The target is an energy of the first bright exciton of 8.63 eV, within 0.20 eV, among 12 crystals of two elements. Calculations with HSE06+BSE in VASP were done for one candidate at a time. Before these calculations, the structures were relaxed using a different method, r2SCAN.

The mean atomic mass of each candidate is already known and is listed in the table below.

| candidate | structure | mean atomic mass (u) |
|---|---|---|
| BeO | P4_2/mnm | 12.51 |
| CaF2 | fluorite | 26.02 |
| Ta2O5 | C2/c | 63.13 |
| CdO2 | Pa-3 | 48.14 |
| ZrO2 | P4_2/nmc | 41.07 |
| CO2 | P4_12_12 | 14.67 |
| BaO2 | Pa-3 | 56.44 |
| CaO | rock salt | 28.04 |
| Ta2O5 | C2/m | 63.13 |
| HfO2 | Pbcn | 70.16 |
| Rb2Te | antifluorite | 99.51 |
| Al2O3 | C2/m | 20.39 |

Previous results indicate that, for crystals of two elements, those with a higher mean atomic mass tend to have a lower energy of the first bright exciton. I used this to select the candidates.

1. The first candidate is CO2, and its energy of the first bright exciton comes out as 8.25 eV.
2. Since the result is too low, I moved to BeO, whose mean atomic mass is lower at 12.51 u, and this gives 8.56 eV.

The result is within the tolerance of the target, which means this is the crystal being looked for. The search took two runs.